Calculations with PET-MAD-S 1.6 in UPET were performed for one candidate at a time, in order to identify among 8 crystals of space group I4mm one whose elastic constant C33 is 68.42 GPa, within 10.00 GPa.

The mean nearest-neighbour distance of each candidate, as known from earlier calculations, is listed in the following table.

| candidate | mean nearest-neighbour distance (Å) |
|---|---|
| VSiGe | 2.59 |
| InCu2Au2Sn | 2.69 |
| WSiGe | 2.62 |
| Cd5TeSe2S2 | 2.71 |
| ZrHf2Nb2N5 | 2.23 |
| HfTi2CN2 | 2.12 |
| Zr4Hf3C2N5 | 2.28 |
| Zr3Hf3TiN7 | 2.22 |

Earlier results for crystals of space group I4mm show that those with a larger mean nearest-neighbour distance mostly have a lower elastic constant C33. This relation was used to guide the choice of candidates.

The calculation for InCu2Au2Sn, taken first, gave 145.66 GPa.

Too high a result led to the choice of a crystal with a larger mean nearest-neighbour distance, namely Cd5TeSe2S2 (2.71 Å), which yielded 69.51 GPa.

With this, the sought crystal was found after two runs in total.